### Selecting crystals that contain titanium by Debye temperature

Which of 11 crystals that contain titanium has a Debye temperature of 472 K, within 10 K? The Debye temperature is calculated with PBEsol in the unnamed code, one candidate at a time.

Earlier calculations provide the volume per atom for all candidates, as shown here.

| candidate | structure | volume per atom (Å³) |
|---|---|---|
| TiPtGe | half-Heusler | 17.287 |
| Ti2CuW | P4/mmm | 14.824 |
| TiMoSiC | P6_3mc | 12.474 |
| HfTiO4 | Pmc2_1 | 18.299 |
| HfTiB2 | P4/mmm | 12.594 |
| Ti3Mo2 | R-3m | 15.713 |
| Ti2N2O | Cmc2_1 | 16.236 |
| TiVMo2N4 | P3m1 | 9.399 |
| HfTiN | Pmn2_1 | 13.572 |
| Ba2TiFeO6 | P4/mmm | 12.111 |
| TiAl5Rh | P4/mmm | 15.868 |

In earlier results for crystals that contain titanium, those whose volume per atom is larger mostly have a lower Debye temperature. The selection follows this rule, restricted to crystals that contain titanium.

Ti2N2O comes first and gives 415 K.

Too low: the search moves to a smaller volume per atom, choosing Ti3Mo2 (15.713 Å³). The result is 381 K.

Ti3Mo2 goes against the expected trend and lands further from the target. The volume per atom alone does not decide, and the search goes on. The next candidate, Ti2CuW, has a smaller volume per atom of 14.824 Å³ and gives 339 K.

With Ti2CuW, the result moved the wrong way despite its volume per atom. Other factors play a part, and the search goes on. The next candidate, HfTiB2, has a smaller volume per atom of 12.594 Å³ and gives 472 K.

This crystal is the one that was looked for. No further candidates are checked.